This entry records the search for the share of As replaced by S at which the maximum gap near the Fermi level of AlGa2As3 (Cm) reaches 0.73 eV, within 0.03 eV. Each run is a PBE+D3 calculation performed in SIESTA 5.4.2. Relaxation of the crystal structures had been carried out beforehand with PBEsol. Calculations are available only at the following settings: 0, 4.17, 8.33 and 16.67 %.

Starting at 16.67 %, the value obtained is 0.21 eV. At the extreme setting used first, the value was too low. This leaves only the settings on one side to be tried. The run at 4.17 % gives 0.74 eV. With this result inside the tolerance, the search is complete after two runs.